# Searching crystals that contain tin for a chosen formation energy

We look for a crystal among 15 crystals that contain tin whose formation energy is -2.351 eV/atom, within 0.100 eV/atom. The formation energy is calculated with r2SCAN+rVV10, using the unnamed code, for one candidate after the other.

The following table shows the known mean atomic mass of each candidate.

| candidate | structure | mean atomic mass (u) |
|---|---|---|
| GaCu6Sn | P-6m2 | 71.21 |
| LuSc3Au4Sn4 | P-43m | 131.05 |
| GeSn4C3 | R3m | 72.94 |
| MnCdCu4Sn2S8 | Amm2 | 57.21 |
| TiTa2SnO8 | I-42m | 54.71 |
| Si3SnO8 | P3m1 | 27.58 |
| SiSnPb2O8 | Cmm2 | 57.43 |
| Ni5Cu4Pd3Sn4 | Pmmm | 83.86 |
| Ge2SnPbF8 | P1 | 51.93 |
| NiAu5Sn6 | R-3 | 146.32 |
| MoSnTe4 | P-6m2 | 120.84 |
| GeSnO2 | P4mm | 55.83 |
| AgPd2Sn | Heusler | 109.86 |
| GeSnBi4Te8 | C2/m | 146.29 |
| CdSn2Se2S | P3m1 | 89.97 |

The choice of candidate is guided by earlier results for crystals that contain tin, in which a higher mean atomic mass mostly came with a higher formation energy.

First, we calculate LuSc3Au4Sn4. The result is -0.873 eV/atom. Since the result is above the target, we look for a lower mean atomic mass. GeSn4C3, at 72.94 u, gives 0.715 eV/atom. Against the rule of thumb, GeSn4C3 took us further from the target. The mean atomic mass is clearly not the only factor, so the search continues. Since the result is above the target, we look for a lower mean atomic mass. Si3SnO8, at 27.58 u, gives -2.525 eV/atom. That is too low. Moving to a higher mean atomic mass, we take Ge2SnPbF8, whose mean atomic mass is 51.93 u. Its result is -2.368 eV/atom. This result meets the tolerance, so this crystal is the one we wanted.